The aim was to find the shear strain between [0001] and [11-20] at which the mean nearest-neighbour distance of Ti2CN (R-3m) reached 2.126 Å, within 0.003 Å. This was done with PET-OMat-S calculations in UPET 0.3.1. The calculations were restricted to the settings 0, +2.25, +4.5 and +6.75 %, and no other values were accessible.

Starting at 0 %, the first result was 2.145 Å. Since the first run was at the limit of the range and gave too high a value, every remaining candidate lay on one side of it. The following run used +4.5 % and returned 2.106 Å. A linear estimate from the last two runs put the target at about +2.2 %, so the next run was made at the nearest available setting, +2.25 %. It gave 2.128 Å. That value was close enough to 2.126 Å, and no further runs were made. In total the search took three runs.

Each run described above appears in the table below, ordered by when it was made.

```
strain (%)  mean nearest-neighbour distance (Å)
0                                         2.145
4.5                                       2.106
2.25                                      2.128
```